Our task is to find the strain along [0001] under uniaxial stress at which WMoN2 (P-3m1) has a mean nearest-neighbour distance of 2.164 Å, within 0.001 Å. Calculations with PBE, run in Quantum ESPRESSO, will answer it. We can carry out runs at -3.6, -2.4, -1.2 and 0 % and at no other settings.

At -2.4 %, the starting point, the result is 2.170 Å. So far the value is too high. Physics gives a clear hint here: stretching a crystal usually moves its atoms apart. Following that hint, we move to -3.6 % and obtain 2.164 Å. The run at -3.6 %, with 2.164 Å, meets the target, and we stop after two runs.